For ZrS2 (single layer), the biaxial strain in its plane is varied until the electron affinity comes to 5.30 eV within 0.01 eV. Runs use VASP 6.6.1 with PBEsol. Only the settings -1.5, -0.75, 0, +0.75 and +1.5 % are available for runs.

The search starts at 0 % with a result of 5.34 eV. This is too high, and one run does not show which way to go, so a second run is made at -0.75 %. It gives 5.37 eV. Drawing a straight line through the last two runs puts the target at about +1.00 %. The run at +0.75 %, nearest to it, gives 5.30 eV. With this result inside the tolerance, the search for 5.30 eV is complete.